Among 12 crystals of three elements, a crystal with a volume per atom of 12.731 Å³, within 0.300 Å³, is sought. Candidates are calculated one after the other with PBE in the unnamed code.

The table below lists the known mean atomic mass of each candidate.

| candidate | mean atomic mass (u) |
|---|---|
| Li2InPt (F-43m) | 80.9 |
| TiPtSi (half-Heusler) | 90.3 |
| Zr5TiN6 (P-3m1) | 49.0 |
| TiMnCo2 (Heusler) | 55.2 |
| CoNiO3 (R3c) | 33.1 |
| NiGeC (half-Heusler) | 47.8 |
| LiCuS (P-42m) | 34.2 |
| AlBiO3 (R3c) | 56.8 |
| Be3CoO4 (Amm2) | 18.7 |
| ZrHfN2 (P4/nmm) | 74.4 |
| ZrHf2C3 (Immm) | 80.7 |
| Co3RuSi8 (R-3m) | 41.9 |

Earlier results for crystals of three elements show that those with a higher mean atomic mass mostly have a larger volume per atom. This trend is used to guide the choice of candidates. A first calculation was made for NiGeC, giving 12.049 Å³. Since the result was too low, AlBiO3 was chosen next for its higher mean atomic mass of 56.8 u. A value of 11.448 Å³ was obtained. Contrary to the rule of thumb, AlBiO3 gave a value further from the target, which shows that the mean atomic mass does not decide the matter alone. The search was then continued. To bring the result up, a candidate with a higher mean atomic mass is needed. The next calculation is for ZrHf2C3, with a mean atomic mass of 80.7 u, and gives 12.736 Å³. This is the crystal that was looked for, and no further candidates are examined. In total, three runs were required.